Among 8 tin-doped crystals that contain tellurium, one with a substitution energy of 0.541 eV, within 0.040 eV, is sought. Calculations use MACE-MPA-0+D3(BJ) in MACE 0.3.16, one candidate per run. For each candidate, change in volume per atom is already available from earlier calculations:

\begin{tabular}{lrrr}
\hline
candidate & crystal structure & defect & change in volume (\%) \\
\hline
Al4Te2SeS & P3m1 & Sn-doped, cell of 32 atoms & 1.4 \\
Ga2In2TeSe3 & P3m1 & Sn-doped, cell of 32 atoms & 0.9 \\
Sb2Te2S & P1 & Sn-doped, cell of 30 atoms & -0.2 \\
In2TeSe & P6\_3mc & Sn-doped, cell of 32 atoms & -0.7 \\
Bi2Sb2Te3S3 & R3m & Sn-doped, cell of 30 atoms & -1.0 \\
HgTe & zinc blende & Sn-doped, cell of 32 atoms & 2.1 \\
SbAs3Te3Se3 & P1 & Sn-doped, cell of 30 atoms & 0.8 \\
Al4TeSeS2 & P3m1 & Sn-doped, cell of 32 atoms & 1.1 \\
\hline
\end{tabular}

Earlier results for tin-doped crystals that contain tellurium show that a larger change in volume per atom mostly goes with a higher substitution energy. This guides the choice among tin-doped crystals that contain tellurium.

Candidate 1: Sn-doped In2TeSe. Result: 0.231 eV.

The result is below the target, so the next candidate has a larger change in volume per atom: Sn-doped SbAs3Te3Se3, at 0.8 %. It gives -0.861 eV.

The result for Sn-doped SbAs3Te3Se3 moved away from the target, contrary to the rule of thumb. The change in volume per atom is therefore not the only factor. The search continues. To raise the value, a crystal with a larger change in volume per atom is taken: Sn-doped HgTe, at 2.1 %. Its result is 0.561 eV.

This crystal meets the target of 0.541 eV within tolerance. The search ends after three runs.